This entry searches for the biaxial strain in the (0001) plane at which MgZn5O6 (P31m) has a density of 5.004 g/cm³, within 0.006 g/cm³. All runs use PBE in VASP. Runs are available only at -2.25, -1.5, -0.75 and 0 %.

The search starts at -0.75 %. The result is 5.045 g/cm³.

The value so far is too high. Since stretching a crystal usually lowers its density, the next setting is 0 %. It gives 5.004 g/cm³.

This is within the tolerance. The search ends.